# A search by longitudinal speed of sound among crystals of space group P3m1

This search goes through 12 crystals of space group P3m1 to find a longitudinal speed of sound of 5.72 km/s, within 0.10 km/s. We calculate the longitudinal speed of sound with PBEsol in the unnamed plane-wave code for one crystal at a time.

Earlier calculations provide the following values of the mean nearest-neighbour distance for the candidates.

| candidate | mean nearest-neighbour distance (Å) |
|---|---|
| RuMoSiC | 2.224 |
| Mg2Zn2SeS3 | 2.387 |
| Hg2SeS | 2.573 |
| ZrAl2W3C2 | 2.292 |
| Zn3HgSeS3 | 2.363 |
| Ga3AsPN | 2.179 |
| Al2Ga4Sb3P3 | 2.454 |
| ZrZnN2 | 2.024 |
| ZrHf2C2N | 2.279 |
| AlGaInAs3 | 2.479 |
| Al5GaN6 | 1.899 |
| Ga4In2Sb3As3 | 2.539 |

The choice follows a trend from earlier results for crystals of space group P3m1: those with a larger mean nearest-neighbour distance mostly have a lower longitudinal speed of sound. A first calculation for RuMoSiC yields 6.61 km/s. This is too high, so the next candidate has a larger mean nearest-neighbour distance: ZrAl2W3C2, with 2.292 Å. It gives 5.77 km/s. With this result, the search has found the crystal it needs.